Determination of the biaxial strain in the (0001) plane at which Hf5Se4S6 (P3m1) reaches a specified volume per atom

The question addressed here is what biaxial strain in the (0001) plane gives Hf5Se4S6 (P3m1) a volume per atom of 22.2 Å³, within 0.1 Å³. It is answered by a sequence of PBE+D3(BJ) calculations in GPAW. Calculations are available only at the following settings: -2, -1, 0, +1 and +2 %.

The initial setting is 0 %, and the corresponding result is 22.6 Å³.

So far the result is too high. It is known that stretching a crystal usually gives it more volume. The search therefore moves to −1 %, which yields 22.2 Å³. This value meets the target of 22.2 Å³ within the tolerance, which concludes the search.